Task: find the share of Ni replaced by Al at which NiSi (P2_13) has a lattice parameter a of 4.5297 Å (tolerance 0.0100 Å). Calculations are run with LDA in SIESTA 5.4.2. Calculations can be carried out at 0, 6.25, 12.5 and 25 % and at no other settings.

Run 1, at 25 %: 4.6381 Å.

6.25 % was chosen next, because the first run, made at one end of the range, had given a value that was too high and left settings on only one side. It gave 4.4711 Å.

The last two runs, joined by a straight line, put the target near 12.8 %. At 12.5 %, the nearest available setting, 4.5240 Å is obtained.

The result lies within the tolerance of the target, so the search was ended after three runs.